The question is at which share of Se replaced by S the lattice parameter a of BiSbTe2Se (R3m) reaches 7.3499 Å, within 0.0040 Å. Calculations with PBE+D3(BJ) in VASP answer it. Runs are available only at 0, 33.3, 66.7 and 100 %.

The first run, at 66.7 %, gives 7.2944 Å. The value falls short of the target. With only one run the direction is unclear. At 33.3 %, the second run gives 7.3227 Å. From a straight line through the last two runs, the target lies at about 1 %. At 0 %, the nearest setting, the result is 7.3505 Å. This value lies close enough to the target of 7.3499 Å. The search is complete.